Goal: find, among 11 crystals that contain sodium, a crystal whose band gap is 5.5 eV give or take 0.3 eV. Method: HSE06, code: VASP, one crystal per run. The atomic positions and cell shapes used here were obtained earlier with PBEsol.

We have the mean atomic mass for all candidates in hand. Here it is.

| candidate | mean atomic mass (u) |
|---|---|
| Na2CaZrO4 (P1) | 30.16 |
| NaLaTi2O6 (Fm-3m) | 35.36 |
| NaLiLa2Sn4O12 (Pm) | 48.73 |
| NaCl (rock salt) | 29.22 |
| NaScS2 (R-3m) | 33.02 |
| NaAuTe (P6_3/mmc) | 115.85 |
| NaSi2N3 (Cmc2_1) | 20.20 |
| BaNa2CdSb2 (Pmc2_1) | 89.87 |
| CsRbNaScF6 (F-43m) | 40.03 |
| NaLi3Cl4 (Pm-3m) | 23.20 |
| NaLaZr2O6 (Imm2) | 44.03 |

For crystals that contain sodium, earlier results show a band gap that is mostly smaller where the mean atomic mass is higher. We let this guide which candidate to try. The first candidate is NaLaTi2O6. Its band gap comes out as 3.3 eV. That is too low, so next we take a crystal with a lower mean atomic mass: NaSi2N3, whose mean atomic mass is 20.20 u. It gives 5.7 eV. The result lies within the tolerance, so this crystal is the one we wanted.